Calculations with LDA in VASP 6.6.1 were run one candidate at a time to find which of 14 films that contain magnesium gives a work function of 4.079 eV within 0.060 eV. Earlier calculations had given the following values of mean nearest-neighbour distance for the candidates.

```
candidate            crystal structure                     film  mean nearest-neighbour distance (Å)
MgAl2Ru3(110)                        –  12 Å, Mg at the surface                               2.5457
Ba2SrMg3Sc3Cd3(110)                  –   8 Å, Ba at the surface                               3.0287
Mg9CdAg2(111)                        –   8 Å, Ag at the surface                               2.9836
MgTiB4(11-20)                   P6/mmm                    6.0 Å                               1.8914
MgAl4Cu(001)                         –  13 Å, Mg at the surface                               2.6313
LiMg2Sn(010)                        Cm                    4.9 Å                               2.9404
Mg2SeO(001)                          –   8 Å, Se at the surface                               2.3481
Mg3Sn(0001)                   P6_3/mmc                    5.1 Å                               3.0818
LuYMg6(111)                          –   10 Å, Y at the surface                               3.1003
MgB2(11-20)                     P6/mmm                    9.1 Å                               1.9134
Li3Mg2Zn5(001)                       –   7 Å, Mg at the surface                               2.5729
LiLuMg6(111)                         –  10 Å, Li at the surface                               3.0531
Mg2ZnO3(100)                    P2_1/m                   10.2 Å                               1.9651
MgSn(100)                         Pmmn                    8.9 Å                               2.9187
```

The choice was guided by earlier results for films that contain magnesium, among which a larger mean nearest-neighbour distance mostly went with a smaller work function.

The initial candidate, Mg2ZnO3(100), yielded a work function of 5.533 eV. Too high. The next candidate, Mg9CdAg2(111), had a larger mean nearest-neighbour distance (2.9836 Å) and gave 3.990 eV. A straight line through the last two results put the target at a mean nearest-neighbour distance of about 2.9249 Å. Of the remaining candidates, MgSn(100) came nearest (2.9187 Å) and gave 4.082 eV. This crystal satisfied the criterion, and the search was closed.